### Screening crystals of three elements by effective electron mass

Of 14 crystals of three elements, I want the one whose effective electron mass is 2.147 mₑ, within 0.030 mₑ. Calculations with PBEsol in VASP are done for one candidate at a time. The following table shows the minimum direct gap of the candidates, as obtained in earlier calculations.

```
candidate              minimum direct gap (eV)
HfSi3O8 (P2/m)                             1.8
Al3AsP2 (P-4m2)                            1.3
ScAuSi (half-Heusler)                      1.6
RbICl2 (R-3m)                              2.4
CsICl2 (R-3m)                              2.5
AlInAs2 (F-43m)                            0.6
Cs2SnBr6 (Fm-3m)                           1.3
YScO3 (R32)                                4.4
LiInSe2 (P-4m2)                            1.2
SrCa4S5 (R-3m)                             2.9
In3BP4 (P-43m)                             1.0
RbLuS2 (R-3m)                              2.9
Si5SnN8 (I-4)                              3.4
GaIn4P5 (Imm2)                             0.7
```

For crystals of three elements, those whose minimum direct gap is larger have mostly had an effective electron mass that is larger as well, according to earlier results. That guides which candidate comes next.

Starting with Si5SnN8, the effective electron mass is 0.389 mₑ. Since the value is too low, a larger minimum direct gap is needed. YScO3 has 4.4 eV and gives 2.140 mₑ. The search is complete after two runs, since this crystal is the one that was looked for.